Search among 11 crystals of space group R3m that contain carbon for a bulk modulus of 195 GPa within 6 GPa, calculating one candidate at a time with PET-MAD-S 1.6 in UPET 0.3.1.

Formation energy for each candidate, from earlier calculations:

```
candidate,formation energy (eV/atom)
TiNbSiC,-0.697
ZrHf4CN4,-1.798
MgSnCS,0.260
Si7SnC8,-0.127
TiTa2NbC4,-0.826
NbMoCN,-0.570
NbAuGeC,0.214
TiWSiC,-0.442
TiMoCN,-0.889
Ti4WC2N3,-1.313
TiTa3C3,-0.795
```

Earlier results for crystals of space group R3m that contain carbon show that those with a higher formation energy mostly have a lower bulk modulus. This guides the choice. The first candidate, TiMoCN, gives 277 GPa. The result is too high, so Si7SnC8 follows, its formation energy higher at -0.127 eV/atom. Result 196 GPa. This is the crystal sought, found after two runs.